Out of 8 crystals of space group P3m1, I want one whose minimum optical phonon frequency comes to 43.5 cm⁻¹ within 0.7 cm⁻¹. The calculations use PET-OMat-S in UPET, and I do them for one candidate at a time.

For each candidate, the bulk modulus is known from earlier calculations:

```
candidate	bulk modulus (GPa)
MnZn5O6	122.97
TaVN2	221.89
Ta3Ga2Mo3C4	211.17
Zn5CdSe2S4	60.61
RuRe	307.11
Ga8P3N5	109.51
GaAuBi2	37.26
AlCuPt2	172.97
```

Earlier results for crystals of space group P3m1 show that those with a higher bulk modulus mostly have a higher minimum optical phonon frequency. I used this to guide the choice.

The first candidate is GaAuBi2, with a minimum optical phonon frequency of 13.4 cm⁻¹. Since the result is below the target, I picked a crystal with a higher bulk modulus: MnZn5O6, at 122.97 GPa. It gives 47.1 cm⁻¹. A straight line through the last two results puts the target at a bulk modulus of about 113.81 GPa. Of the remaining candidates, Ga8P3N5 comes nearest (109.51 GPa), and it gives 43.6 cm⁻¹. That is within tolerance of the target, so this is the crystal the search was for.